## Data for SnO2 (P4_2/mnm): volume per atom against biaxial strain in the (001) plane

For SnO2 (P4_2/mnm), the biaxial strain in the (001) plane is to be found at which the volume per atom equals 12.18 Å³ to within 0.02 Å³. The question is answered by calculations with MACE-MPA-0+D3(BJ), using MACE. No settings other than -1, 0, +1 and +2 % were considered in the calculations.

The first run, at 0 %, gives 12.33 Å³. The next run used -1 %, which gave 12.18 Å³. This setting was chosen on the side indicated by physics, since stretching a crystal usually gives it more volume and the preceding value was too high. This value lies within the tolerance, so the search was concluded after two runs.